# Target minimum direct gap search across crystals of four elements

This search covers 13 crystals of four elements. The aim is a minimum direct gap of 2.46 eV, within 0.07 eV, calculated with PBEsol in VASP, one crystal after another. Earlier calculations supply the volume per atom of the candidates. They appear in the following table.

| candidate | structure | volume per atom (Å³) |
|---|---|---|
| YAl2Ga3N6 | P-4m2 | 11.985 |
| Ca2H3NO6 | P-62m | 9.521 |
| ZrSiPb2O6 | P4mm | 12.358 |
| Na2CaZrS4 | Pc | 20.884 |
| Hf2Sn2SeS7 | P1 | 20.215 |
| RbLiTa2O6 | R3m | 12.752 |
| Pb2TeSeO6 | Pm | 16.194 |
| Be2SiSnP4 | I-4 | 17.963 |
| Cd5SnSeS5 | Cm | 25.516 |
| SrHf2PbO6 | P-6m2 | 15.088 |
| Mg2ZnHgTe4 | Cm | 32.270 |
| YGaIn2N4 | Pm | 14.872 |
| Cd6HgPbSe8 | Pm | 29.473 |

The choice follows a trend from earlier results: in crystals of four elements, the volume per atom and minimum direct gap mostly move in opposite directions, so a larger volume per atom points to a smaller minimum direct gap.

We start with Be2SiSnP4 and get 1.15 eV. That is too low, so we move to a crystal with a smaller volume per atom: Ca2H3NO6, at 9.521 Å³. It gives 3.31 eV. A straight line through the last two results puts the target at a volume per atom of about 12.843 Å³. Of the candidates left, RbLiTa2O6 comes nearest (12.752 Å³) and gives 2.54 eV. Since the value is too high, we try SrHf2PbO6, which has a larger volume per atom (15.088 Å³). Result: 2.58 eV. SrHf2PbO6 breaks the expected trend and moves the value away from the target. We note that the volume per atom is not everything and continue. Since the value is too high, we try Pb2TeSeO6, which has a larger volume per atom (16.194 Å³). Result: 2.51 eV. That matches 2.46 eV, and the search ends with this crystal after five runs.